I want to find which of the 9 crystals of space group Pmma reaches a formation energy of -2.798 eV/atom, within 0.100 eV/atom. To answer this I calculate one candidate at a time with PBE in CP2K. I collected the mean nearest-neighbour distance of the candidates from earlier calculations in the following table.

| candidate | mean nearest-neighbour distance (Å) |
|---|---|
| Al4CdCo | 2.4834 |
| SiGe | 2.4077 |
| NbCd | 2.8355 |
| LaTiNO2 | 2.0928 |
| CuAuSn2 | 2.7357 |
| TiSiO4 | 1.6878 |
| ZrTiGe2 | 2.7231 |
| TiSnO4 | 1.8525 |
| CrWO6 | 1.7336 |

Earlier results for crystals of space group Pmma show that those with a larger mean nearest-neighbour distance mostly have a higher formation energy. I used this to guide the choice.

1. The first candidate is Al4CdCo, with a formation energy of -0.163 eV/atom.
2. Above the target, so next comes TiSiO4, whose mean nearest-neighbour distance is smaller at 1.6878 Å. It gives -2.835 eV/atom.

That is within tolerance of the target, so this is the crystal the search was for.